# Searching crystals that contain nitrogen for a target Young's modulus

The search covers 12 crystals that contain nitrogen. The goal is a Young's modulus of 346.28 GPa, within 8.00 GPa. One by one, candidates get a PET-OMAD-S+D3(BJ) calculation in UPET 0.3.1.

The formation energy of every candidate is already known from earlier calculations. Here they are.

| candidate | structure | formation energy (eV/atom) |
|---|---|---|
| Zn2GeSnN4 | Pc | −0.27 |
| AlGaInN3 | P2_1 | −0.77 |
| Sc4AlInN6 | C2/m | −1.67 |
| MgSnN2 | R3m | −0.43 |
| Mg2SiSnN4 | I-4 | −0.94 |
| YSc2AlN4 | Cmme | −1.79 |
| Al4GaInN6 | R3 | −1.13 |
| NaAlSi2N4 | I-4 | −1.17 |
| Y2Al5InN8 | R-3m | −1.24 |
| YSc5GaN7 | Cm | −1.87 |
| ScAl4GaIn2N8 | Cm | −1.02 |
| Zn2IN | P3m1 | −0.10 |

For crystals that contain nitrogen, earlier results point one way. When the formation energy is higher, the Young's modulus is mostly lower. That helps decide which candidate to try.

First up is YSc2AlN4, with a Young's modulus of 366.97 GPa. The result is above the target. We turn to a crystal with a higher formation energy: Sc4AlInN6, at −1.67 eV/atom. Its result is 349.12 GPa. This is the crystal the search was looking for.